We want to find the biaxial strain in the (001) plane at which ScFeAu2O4 (C2/m) has an in-plane stress of 0.91 GPa, allowing a tolerance of 0.20 GPa. The calculations use SevenNet-0 in SevenNet. We were able to run the calculations at -1, -0.5, +0.5 and +1 %, and at no other settings.

The first run, at +1 %, gives 1.71 GPa. With the value too high, the choice of the next setting follows from the fact that more stretching needs more tensile stress. Accordingly, +0.5 % is tried next, and it yields 0.88 GPa.

The search is therefore complete after two runs. If the runs are interpolated, 0.91 GPa itself corresponds to roughly +0.518 %.